**Searching among crystals of space group Fm-3m for a target mean nearest-neighbour distance**

The task is to find, among 13 crystals of space group Fm-3m, a crystal whose mean nearest-neighbour distance is 2.1614 Å, within 0.0400 Å. Each candidate is calculated in turn with PBE as implemented in SIESTA. The table below lists the known mean atomic mass of every candidate.

```
candidate,mean atomic mass (u)
NaAsF6,26.5
Cs2MoCl6,63.8
Hg7Mo,187.5
CoCu3,62.4
Sr2ZrPbO6,57.0
Cs2KInI6,118.1
Cs2YInBr6,94.9
LaCl3,61.3
Sr2HfSnO6,56.8
BaSrZr2O6,50.3
Au3Mo,171.7
K2AgWF6,48.4
Nb3Mo,93.7
```

In crystals of space group Fm-3m, as earlier results show, those with a higher mean atomic mass mostly also have a larger mean nearest-neighbour distance. The search is directed accordingly.

A first calculation for Nb3Mo yields 2.8325 Å.

Since the result is too high, the next candidate should have a lower mean atomic mass. We choose NaAsF6, with 26.5 u, and obtain 1.8515 Å.

From the last two results, a linear estimate suggests a mean atomic mass of about 47.7 u. We therefore calculate K2AgWF6, whose mean atomic mass of 48.4 u is the closest left, and obtain 2.3178 Å.

The search ends here without a match for the target of 2.1614 Å. The results obtained so far, read alongside the guiding rule, indicate that the wanted crystal should have a mean atomic mass between 26.5 u and 48.4 u. No candidate that remains untried has a mean atomic mass in this interval. Of the crystals computed, K2AgWF6 came closest, with a value of 2.3178 Å.